Finding the share of Se replaced by S that gives K2Se (antifluorite) a chosen mean nearest-neighbour distance

Which share of Se replaced by S gives K2Se (antifluorite) a mean nearest-neighbour distance of 3.2026 Å, within 0.0060 Å? Runs with PET-OMat-S+D3(BJ) in UPET 0.3.1 settle it. The search is limited to 0, 25, 50, 75 and 100 %, as runs at other settings are not possible.

The first run, at 50 %, gives 3.2163 Å.

Too high. One point gives no direction, so the next run is at 100 %, with 3.1783 Å.

A linear estimate from the last two runs puts the target near 68 %. The closest setting, 75 %, gives 3.1990 Å.

That result is close enough to 3.2026 Å. The search stops after three runs.

For reference, the runs above are listed here in the order they were done.

| share replaced (%) | mean nearest-neighbour distance (Å) |
|---|---|
| 50 | 3.2163 |
| 100 | 3.1783 |
| 75 | 3.1990 |